Determination of the biaxial strain in the (111) plane that gives MgZnAl4O8 (F-43m) a prescribed volume per atom

Calculations with SevenNet-l3i5 in SevenNet are used to find the biaxial strain in the (111) plane at which the volume per atom of MgZnAl4O8 (F-43m) comes to 9.76 Å³, allowing a deviation of 0.03 Å³. It should be understood that results can be obtained solely at -2, -1, 0, +1 and +2 %.

Starting at -1 %, one obtains 9.61 Å³.

The next run uses +1 % and gives 9.90 Å³. This setting was chosen because the value so far was too low, and stretching a crystal usually gives it more volume.

A linear estimate from the last two results places the target near 0.0 %. The run is therefore made at 0 %, the closest setting available, and yields 9.76 Å³.

It agrees with the target of 9.76 Å³ within the tolerance, which concludes the search.

The runs described above are listed below in the order in which they were carried out.

| strain (%) | volume per atom (Å³) |
|---|---|
| -1 | 9.61 |
| 1 | 9.90 |
| 0 | 9.76 |